The aim was to find the pressure for which the mean nearest-neighbour distance of Ta2O5 (I4/mmm) equals 1.8923 Å within 0.0010 Å. All runs used PBEsol in GPAW. Calculations are available only at the following settings: 0, 2, 4 and 6 GPa.

At 2 GPa, the calculation gives 1.9007 Å.

Because pressure usually brings the atoms closer together, a value that is too high indicates on which side the target lies. The next run was therefore made at 4 GPa and yielded 1.8928 Å.

The tolerance is thus satisfied, and the search terminates after two runs.